## Search over biaxial strain in the (001) plane for the density of ZrHf2Ti3N6 (Cm)

Goal: find the biaxial strain in the (001) plane at which ZrHf2Ti3N6 (Cm) has a density of 9.12 g/cm³, within 0.02 g/cm³. We use PBEsol calculations in VASP. The data set covers -2, -1, 0, +1 and +2 % and no other settings.

Run 1 is at 0 %. The result is 8.88 g/cm³. The last value was too low. It is known that stretching a crystal usually lowers its density. The next run therefore uses -1 %, and the result is 9.00 g/cm³. A straight line through the last two runs reaches the target at about -2.0 %. The nearest available setting is -2 %. It gives 9.11 g/cm³. This matches the target of 9.12 g/cm³ within the tolerance. The search stops after three runs.